Selecting from films that contain aluminium by ionisation energy

Which of 13 films that contain aluminium reaches an ionisation energy of 6.386 eV, within 0.040 eV? Each candidate is calculated in turn with HSE06@PBE in GPAW. Before these calculations, the structures were relaxed with PBEsol.

Earlier calculations give the band gap of each candidate, as listed in the table below.

| candidate | crystal structure | film | band gap (eV) |
|---|---|---|---|
| AlGa2AsP2(100) | I-4m2 | 5.9 Å | 0.888 |
| AlGaInN3(11-20) | P3m1 | 9.8 Å | 2.065 |
| Al2GaInN4(11-20) | P3m1 | 6.5 Å | 2.512 |
| Al2GaSbP2(010) | – | 12 Å, Sb at the surface | 0.672 |
| AlGaPN(010) | Cm | 7.0 Å | 1.809 |
| AlIn2N3(010) | Imm2 | 15.2 Å | 1.580 |
| Al2Ga2P3Cl3(100) | C2 | 20.5 Å | 1.949 |
| AlGaIn2As4(010) | Cm | 6.2 Å | 0.889 |
| AlAgO2(11-20) | R-3m | 7.2 Å | 2.774 |
| InAlN2(100) | Pmn2_1 | 8.2 Å | 2.274 |
| GaAlN2(11-20) | P3m1 | 4.7 Å | 2.823 |
| Al3Ga2P4N(010) | Cm | 3.7 Å | 3.121 |
| Li2AlGaO4(010) | C2/m | 7.1 Å | 4.339 |

Since earlier results for films that contain aluminium mostly pair a larger band gap with a higher ionisation energy, the search is steered accordingly.

1. First, Li2AlGaO4(010) is calculated, giving 7.112 eV.
2. Too high. Moving to a smaller band gap, the next candidate is Al3Ga2P4N(010) (3.121 eV), which gives 6.363 eV.

The crystal sought is thus found, its value meeting the target of 6.386 eV within the tolerance.